Question: at which biaxial strain in the (001) plane does NiW (Pmm2) reach a volume per atom of 12.93 Å³, to within 0.01 Å³? The answer comes from PBEsol calculations run in VASP. We only have calculations at -1.5, -1, -0.5 and 0 %, so those are the settings to choose from.

We start at 0 %, which gives 13.10 Å³. So far the result is too high. We know that stretching a crystal usually gives it more volume, so the search moves to -0.5 %. That run gives 13.04 Å³. A straight line through the last two runs reaches the target at about -1.42 %. The nearest available setting is -1.5 %, which gives 12.93 Å³. This lands within the tolerance around the target of 12.93 Å³, so no further runs are needed.